The task is to find, among 9 crystals that contain lithium, the one with a minimum optical phonon frequency of 224.03 cm⁻¹ within 6.00 cm⁻¹. Calculations with optB88-vdW in VASP treat the candidates one by one.

For each candidate, the volume per atom is already known from earlier calculations:

```
candidate,structure,volume per atom (Å³)
Li3As,Fm-3m,14.34
LiI,wurtzite,32.53
Li3Bi,Fm-3m,18.72
Li2O,antifluorite,8.22
LiRh2As,Heusler,13.14
LiSnBi,half-Heusler,32.28
LiCl,wurtzite,20.45
Li2TiAl,Heusler,14.75
Li3Sb,Fm-3m,17.51
```

The search relies on a trend from earlier results for crystals that contain lithium: where the volume per atom is larger, the minimum optical phonon frequency is mostly lower.

The first candidate is Li2O. Its minimum optical phonon frequency is 440.04 cm⁻¹.

The value is too high, so LiCl, with a larger volume per atom of 20.45 Å³, comes next and gives 70.79 cm⁻¹.

A straight line through the last two results puts the target at a volume per atom of about 15.37 Å³. Among the remaining candidates, Li2TiAl comes nearest (14.75 Å³) and gives 228.04 cm⁻¹.

This crystal is the one the search looks for, so the search stops here.